The aim is to find the biaxial strain in the (001) plane at which BaCdPF (P4/nmm) has a mean nearest-neighbour distance of 2.6322 Å, within 0.0010 Å. The mean nearest-neighbour distance is calculated with LDA in VASP 6.6.1. The settings at which a run can be performed are 0, +1.5, +3 and +4.5 %, and no intermediate values are available.

A first calculation at 0 % gives 2.6236 Å.

+3 % is chosen next because the value so far is too low and stretching a crystal usually moves its atoms apart. It gives 2.6397 Å.

A straight line through the last two runs reaches the target at about +1.6 %. The nearest available setting is +1.5 %, which gives 2.6319 Å.

That lies within the tolerance, so no further run is needed. Total: three runs.